### Setting the mean nearest-neighbour distance of InAuPd2 (Heusler) through control of pressure

The question addressed here is at which pressure the mean nearest-neighbour distance of InAuPd2 (Heusler) equals 2.70 Å to within 0.01 Å. Calculations with LDA in GPAW are used to answer it. The available runs are restricted to the settings 0, 2.5, 5 and 10 GPa.

The initial run is made at 0 GPa and gives 2.75 Å.

It is known that pressure usually brings the atoms closer together. With the present value too high, the appropriate next setting is 2.5 GPa, and it gives 2.73 Å.

Drawing a straight line through the two most recent results gives about 6.2 GPa for the target. The run at 5 GPa, the nearest available setting, gives 2.72 Å.

From the last two runs, a linear estimate puts the target at approximately 10.0 GPa. The next run is therefore at 10 GPa, the nearest setting available, and gives 2.70 Å.

The value is within the tolerance of the target, so the search stops here, after four runs in total.